I want to find the strain along [001] under uniaxial stress at which InBi (P4/nmm) has a volume per atom of 31.449 Å³, within 0.030 Å³. For this I use PBE in VASP. For this question I work with the settings -2.4, -1.2, 0, +1.2 and +2.4 % only, because those are the ones at which a run can be done.

At 0 % I obtain 31.300 Å³.

The value so far is too low. Since stretching a crystal usually gives it more volume, I move to +2.4 %, which gives 31.628 Å³.

Drawing a straight line through the last two results, I expect the target near +1.1 %. I take the closest available setting, +1.2 %, and get 31.464 Å³.

This is near enough to 31.449 Å³, and the search is finished.